This report tracks a search: we vary the pressure for VWO5 (I4mm) until its mean nearest-neighbour distance reaches 1.806 Å within 0.001 Å, calculating with PBEsol in SIESTA. At present the workflow accepts just the settings 0, 1.5, 3 and 4.5 GPa.

We begin with a run at 0 GPa, which gives 1.813 Å. The current value is too high, and pressure usually brings the atoms closer together. The next run therefore uses 3 GPa and returns 1.800 Å. A linear estimate from the last two runs puts the target near 1.6 GPa. We run the nearest available setting, 1.5 GPa, and get 1.806 Å. This is within the tolerance, so the search ends.

We list the runs from this report in the table below, keeping the order in which they were made.

| pressure (GPa) | mean nearest-neighbour distance (Å) |
|---|---|
| 0 | 1.813 |
| 3 | 1.800 |
| 1.5 | 1.806 |